### Screening crystals of space group P31m for a wanted longitudinal speed of sound

The question here is which of 13 crystals of space group P31m has a longitudinal speed of sound of 6.428 km/s, within 0.100 km/s. We calculate the longitudinal speed of sound for one candidate at a time with PBEsol in the unnamed plane-wave code.

Here is the mean nearest-neighbour distance of each candidate, taken from earlier calculations.

```
candidate	mean nearest-neighbour distance (Å)
Mg2Zn3CdO6	1.9800
Mg3Zn2CdSe6	2.4972
AlGa3In2N6	1.9502
In6As5N	2.4321
Al3GaIn2P6	2.3852
B6Sb5P	2.1229
GaIn5P6	2.4648
Si3Ge2PbC6	1.9331
AlGa2In3As6	2.5013
Si3GePb2C6	1.9538
Zr2TiZn3N6	2.0019
AlGa2In3N6	1.9686
Sc3Al3Ga5BN12	1.8726
```

Earlier results for crystals of space group P31m show that those with a larger mean nearest-neighbour distance mostly have a lower longitudinal speed of sound. We use that to pick the next candidate.

The first candidate is Al3GaIn2P6, and its longitudinal speed of sound comes out as 6.106 km/s.

Too low, so the next candidate should have a smaller mean nearest-neighbour distance. We take B6Sb5P (2.1229 Å) and get 6.442 km/s.

So this crystal matches within the tolerance, and the search stops here.